Finding the biaxial strain in the (001) plane at which W5Se4S6 (Cm) reaches a target volume per atom

Calculations with PET-OMat-S+D3(BJ) in UPET were used to determine the biaxial strain in the (001) plane at which W5Se4S6 (Cm) attains a volume per atom of 18.39 Å³, within 0.03 Å³. Only the settings -2.4, -1.6, -0.8 and 0 % are accessible in the present set of runs.

At 0 %, the initial calculation yields 18.55 Å³. At this stage the result was too high. It is known that stretching a crystal usually gives it more volume, so -1.6 % was chosen next, giving 18.21 Å³.

At -0.8 %, the setting closest to the linear estimate of -0.75 %, the result is 18.38 Å³. The result agrees with the target of 18.39 Å³ within the tolerance, so the search stopped here.

A full record of the runs, kept in the order of execution, is given in the table below.

```
strain (%),volume per atom (Å³)
0,18.55
-1.6,18.21
-0.8,18.38
```